The question here is at which biaxial strain in the (100) plane the volume per atom of Ba4As2O (I4/mmm) reaches 33.750 Å³, within 0.060 Å³. I answered it with PBEsol calculations in VASP. I should say that runs are possible at 0, +0.8, +1.6 and +2.4 % and at nothing in between.

At 0 %, the first calculation gave 32.487 Å³. The value so far is too low. Since stretching a crystal usually gives it more volume, the next setting belongs on the side that corrects this, so I tried +0.8 %, which gives 32.893 Å³. The linear estimate from the two latest runs is about +2.49 %. At +2.4 %, the nearest setting available, the result was 33.725 Å³. That meets the target within the tolerance, so there was no need to go further. In all, the search used three runs.

I have collected all of these runs in the table below, kept in the order in which they were made.

```
strain (%)  volume per atom (Å³)
0                         32.487
0.8                       32.893
2.4                       33.725
```